## Picking one of the crystals that contain molybdenum by its Debye temperature

The task is to find which of 11 crystals that contain molybdenum has a Debye temperature of 362 K, within 10 K. The Debye temperature is calculated one candidate at a time with PET-OMat-S in UPET 0.3.1.

The table below gives the mean atomic mass of each candidate, which was known in advance.

| candidate | mean atomic mass (u) |
|---|---|
| Mg2CrMoN4 (P-3m1) | 32 |
| W2MoO9 (Cmmm) | 51 |
| TiCu2Mo (Pmmm) | 68 |
| AlMo3 (Fm-3m) | 79 |
| Ti4MoAs4C (P3m1) | 60 |
| W3MoSi7Ge (Amm2) | 76 |
| CrMoSe2C2 (P2/m) | 55 |
| VMoH (Cm) | 49 |
| RhRu3W2Mo2 (Pm) | 121 |
| Ru2MoSi6 (Immm) | 52 |
| CrAlMoC (P6_3mc) | 47 |

Earlier results for crystals that contain molybdenum show that those with a higher mean atomic mass mostly have a lower Debye temperature. That gives a sensible way to choose which candidate to try.

The search begins with Ru2MoSi6. Its Debye temperature is 451 K.

The value is too high. Going to a higher mean atomic mass leads to TiCu2Mo at 68 u, which gives 356 K.

That is close enough to 362 K, so the search stops with this crystal.